The mean nearest-neighbour distance of crystals of the Cu3Au type that contain platinum: finding a match to a target

Among 8 crystals of the Cu3Au type that contain platinum, one with a mean nearest-neighbour distance of 2.64 Å, within 0.01 Å, is sought. Candidates are calculated one at a time with PET-OMat-S in UPET. The candidates and their known mean atomic mass are as follows:

| candidate | mean atomic mass (u) |
|---|---|
| AuPt3 | 196 |
| Ag3Pt | 130 |
| Fe3Pt | 91 |
| LuPt3 | 190 |
| AgPt3 | 173 |
| Co3Pt | 93 |
| PdPt3 | 173 |
| CuPt3 | 162 |

In earlier results for crystals of the Cu3Au type that contain platinum, mean atomic mass and mean nearest-neighbour distance mostly rise together, a higher mean atomic mass coming with a larger mean nearest-neighbour distance. The next candidate is chosen accordingly.

The first candidate is AuPt3, with a mean nearest-neighbour distance of 2.84 Å.

This is above the target. A candidate with a lower mean atomic mass should help, and Ag3Pt has one, at 130 u. Its result is 2.89 Å.

Moving to Ag3Pt took the result away from the target, so the mean atomic mass is only a rough guide. The search goes on. With the result too high, the next choice is Fe3Pt, which has a lower mean atomic mass (91 u). The calculation gives 2.64 Å.

That meets the target of 2.64 Å, and the search stops after three runs.